**The strain along [111] under uniaxial stress required for a set mean nearest-neighbour distance in ZnS (zinc blende)**

Which strain along [111] under uniaxial stress gives ZnS (zinc blende) a mean nearest-neighbour distance of 2.3390 Å, to within 0.0010 Å? Calculations with MACE-MPA-0 in MACE are used to find out. Consider only -2, -1, 0, +1 and +2 %, since runs at any other setting are not possible here.

At +1 %, the calculation yields 2.3611 Å. The current result is too high. It is known that stretching a crystal usually moves its atoms apart. The search therefore moves to 0 %, which gives 2.3589 Å. Right direction, too small a step. At −2 % the calculation gives 2.3391 Å. This lies within the tolerance, and the search ends.